A target formation energy sought within crystals that contain zirconium

The question addressed here is which of 13 crystals that contain zirconium reaches a formation energy of −1.5233 eV/atom, with a tolerance of 0.1000 eV/atom. It is answered by calculating the formation energy with PBEsol in Quantum ESPRESSO, candidate by candidate.

The following table lists the volume per atom of the candidates, taken from previous calculations.

| candidate | structure | volume per atom (Å³) |
|---|---|---|
| Zr2Hf4C5N | Pm | 12.26 |
| ZrHfTi2O8 | Amm2 | 10.34 |
| ZrTiSi2 | Pmn2_1 | 15.90 |
| ZrOs | CsCl type | 17.12 |
| CaZrO2F2 | R3m | 12.18 |
| ZrNb2N3 | I4/mmm | 10.93 |
| Zr2Ti2CN3 | R-3m | 10.79 |
| Zr3HfS8 | C2/c | 20.12 |
| KLaZr2O6 | P4/mmm | 13.90 |
| Zr4TaC5 | I4/mmm | 12.32 |
| ZrHf2NbO8 | P-4m2 | 10.74 |
| ZrCuSi2 | P4/nmm | 15.11 |
| LaZrNO2 | I2_12_12_1 | 13.90 |

Previous results for crystals that contain zirconium suggest that the formation energy is mostly higher when the volume per atom is larger, and the candidates are chosen accordingly. For the first candidate, Zr2Hf4C5N, the calculation yields −1.1874 eV/atom. Too high, so ZrNb2N3 is tried next, with a smaller volume per atom of 10.93 Å³. Its result is −1.4556 eV/atom. ZrNb2N3 meets the target, with −1.4556 eV/atom, after two runs.